## Crystals that contain tantalum: picking a crystal by its formation energy

The task is to find, among 14 crystals that contain tantalum, one with a formation energy of -1.274 eV/atom, to within 0.100 eV/atom. Each candidate needs its own vdW-DF-C09 calculation in SIESTA. Previous calculations supply the mean nearest-neighbour distance of all candidates, listed below.

\begin{tabular}{lrr}
\hline
candidate & structure & mean nearest-neighbour distance (Å) \\
\hline
Ba2TaBiO6 & P2\_1/c & 2.1945 \\
TaNbW4 & Cmmm & 2.7334 \\
Ba2LaTaO6 & R-3 & 2.1771 \\
TaSe4 & P4/mcc & 2.6176 \\
TaPt2SnSe8 & P2/m & 2.5927 \\
TaNbW2S8 & P-6m2 & 2.4405 \\
TaPt2SnTe8 & P2/m & 2.7795 \\
TaCuO3 & R-3c & 1.9997 \\
Ta3AlCo6Ir2 & Cm & 2.4130 \\
Ba2TaRuO6 & Fm-3m & 2.1700 \\
Sr2TaBiO6 & P2\_1/c & 2.1446 \\
KTaO3 & R3m & 2.1551 \\
TaWO4 & P-6m2 & 2.0567 \\
Ca2TaBiO6 & P2\_1/c & 2.1042 \\
\hline
\end{tabular}

We pick candidates with a simple rule that holds for crystals that contain tantalum: a larger mean nearest-neighbour distance usually comes with a higher formation energy.

The first candidate is Ba2LaTaO6, and its formation energy comes out as -3.524 eV/atom. Too low, so you choose TaSe4, whose mean nearest-neighbour distance is larger at 2.6176 Å. The calculation gives -0.529 eV/atom. A straight line through the two latest results reaches the target at a mean nearest-neighbour distance of about 2.5080 Å. The best match left is TaNbW2S8 (2.4405 Å), and it yields -1.291 eV/atom. The value is close enough to -1.274 eV/atom, so this crystal is the answer.